At which pressure does the density of Si2GeN4 (R3m) reach 5.031 g/cm³, within 0.010 g/cm³? I answer this question with calculations using CHGNet 0.3.0 in the chgnet package. The available data are limited to the settings 0, 2.5, 5, 7.5 and 10 GPa.

At 2.5 GPa, the starting point, the result is 4.875 g/cm³. The value so far is too low. Since pressure raises the density, I move to 5 GPa, which gives 4.929 g/cm³.

On a linear estimate from the last two runs, the target lies at about 9.7 GPa. The next run was therefore at 10 GPa, which is as close as the settings allow, and it gives 5.025 g/cm³. With this result inside the tolerance, no further runs are needed. The search took three runs.